## Matching a required formation energy among crystals of space group I-42d

Goal: a formation energy of -0.322 eV/atom, within 0.020 eV/atom, among 10 crystals of space group I-42d. Candidates are run singly with SevenNet-l3i5 in SevenNet. The volume per atom of each candidate is known from earlier calculations and is listed below.

| candidate | volume per atom (Å³) |
|---|---|
| AlAuSe2 | 25.33 |
| AlAuTe2 | 31.40 |
| MgCdTe2 | 35.41 |
| AlCuS2 | 18.72 |
| GaInP2 | 23.51 |
| AlCuTe2 | 27.98 |
| CdGeAs2 | 26.38 |
| Mg2SnO4 | 13.85 |
| AlAuS2 | 21.63 |
| SiS2 | 23.31 |

In earlier results for crystals of space group I-42d, the volume per atom and the formation energy mostly rise together. A candidate with a larger volume per atom is therefore expected to have a higher formation energy.

First run: AlCuTe2, giving -0.362 eV/atom.

To raise the value, AlAuTe2 (volume per atom 31.40 Å³, so larger) is tried: -0.340 eV/atom.

The result lies within the tolerance, so the search stops at this crystal.